### Setting the biaxial strain in its plane to obtain a target effective hole mass for GaTe (single layer)

Our question concerns GaTe (single layer): what biaxial strain in its plane brings its effective hole mass to 1.22 mₑ, give or take 0.03 mₑ? To find out, we run PBE calculations in VASP. You are limited to the settings 0, +0.8, +1.6 and +2.4 %, and no runs can be made at values in between.

The first calculation, at +0.8 %, yields 1.55 mₑ. Because the result is too high and a single run says nothing about the direction, we add a run at +2.4 %. The result is 1.22 mₑ. This meets the target of 1.22 mₑ within the tolerance, and the search is complete.